The biaxial strain in the (0001) plane at which Al2BP3 (P3m1) reaches a target lattice thermal conductivity at 300 K

For Al2BP3 (P3m1), we search for the biaxial strain in the (0001) plane that gives a lattice thermal conductivity at 300 K of 34.91 W/(m K), within 0.70 W/(m K), using PBEsol as implemented in Quantum ESPRESSO 7.5. We compute this quantity only at -2.4, -1.6, -0.8 and 0 %.

At 0 %, the calculation yields 29.62 W/(m K).

Because the first run sits at an extreme setting and its value falls short of the target, every remaining candidate lies on one side. The next run uses -0.8 % and yields 33.31 W/(m K).

Moving further, to -1.6 %, gives 36.69 W/(m K), as the previous step went the right way but stopped short of the target.

Between -1.6 % and -0.8 %, two adjacent settings, the result passes through the target of 34.91 W/(m K) without either run landing within the tolerance. The better of the two is -0.8 %, at 33.31 W/(m K). A linear estimate puts the crossing at roughly -1.18 %.